### Tuning the volume per atom of GeSnSe2 (Pm) by strain along [010] under uniaxial stress

Objective: find the strain along [010] under uniaxial stress at which the volume per atom of GeSnSe2 (Pm) reaches 25.556 Å³ within 0.007 Å³. Each run is a rev-vdW-DF2 calculation in VASP 6.6.1. Runs are available only at the following settings: -1.5, -0.75, 0, +0.75 and +1.5 %.

The first run is made at 0 % and gives 25.514 Å³.

The current result is too low. It is known that stretching a crystal usually gives it more volume. Accordingly, +0.75 % is chosen next. Result: 25.554 Å³. This is within the tolerance, and the search ends.